# Searching crystals that contain fluorine for the desired band gap

Which of 14 crystals that contain fluorine has a band gap of 8.037 eV, within 0.200 eV? The candidates were calculated one at a time with HSE06@PBE in GPAW to answer this. The crystal structures used here had been relaxed beforehand with PBE. The following table gives the known mean atomic mass of each candidate.

```
candidate	structure	mean atomic mass (u)
RbKCd2F6	Fm-3m	46
CsTlSnF6	P3m1	63
Lu2Y2N3F3	Pm	63
AlGaF6	R-3	26
BaMgF4	Pmn2_1	40
HfNF	P-1	70
CsRbF2	R-3m	64
CsPbF3	I4/mcm	79
LaOF	half-Heusler	58
KCaF3	cubic perovskite	27
BaCaCl2F2	R-3m	48
LiHF2	R-3m	11
CsMgF3	cubic perovskite	43
Ca3ZnF8	Cmmm	28
```

Since earlier results for crystals that contain fluorine mostly pair a higher mean atomic mass with a smaller band gap, candidates were chosen with this in mind.

Starting with CsRbF2, the calculation yields 7.370 eV.

Since the result lies below the target, the next candidate has a lower mean atomic mass. It is LaOF, at 58 u, and it gives 7.231 eV.

That LaOF moves the result away from the target shows that the mean atomic mass is not the only factor at work, and the search carries on. Being too low, the result leads to BaCaCl2F2, a candidate with a lower mean atomic mass of 48 u. Its calculation gives 5.363 eV.

The result for BaCaCl2F2 moved away from the target, against the rule of thumb, so the mean atomic mass is evidently not all that counts. The search goes on. To raise the value, the search moves to a lower mean atomic mass and takes AlGaF6 (26 u), which gives 8.090 eV.

The value is close enough to 8.037 eV to identify this crystal as the one sought, after four runs.